# A target mean nearest-neighbour distance among crystals of space group P-6m2

Let's search 13 crystals of space group P-6m2 for one whose mean nearest-neighbour distance comes to 1.876 Å, within 0.040 Å, calculating one candidate at a time with rev-vdW-DF2 in Quantum ESPRESSO 7.5.

The table gives the mean atomic mass for all the candidates, known beforehand.

| candidate | mean atomic mass (u) |
|---|---|
| TaWSe4 | 113.4 |
| NbW3S8 | 75.1 |
| NbW3Se8 | 106.3 |
| ZrTeSe | 99.3 |
| InBN2 | 38.4 |
| B3SbN2 | 30.4 |
| NbW3Te8 | 138.8 |
| WAsF | 92.6 |
| Al2PCl | 30.1 |
| Cd3SnBr8 | 91.3 |
| B2AsN | 27.6 |
| WSeS | 98.3 |
| WPBr | 98.2 |

Because earlier results for crystals of space group P-6m2 show a higher mean atomic mass mostly paired with a larger mean nearest-neighbour distance, the mean atomic mass guides which candidate to try.

1. The search opens with TaWSe4, with a mean nearest-neighbour distance of 2.568 Å.
2. The result exceeds the target, and the search turns to a lower mean atomic mass. The choice is InBN2, at 38.4 u, which yields 1.875 Å.

That matches 1.876 Å, so the search ends here after two runs.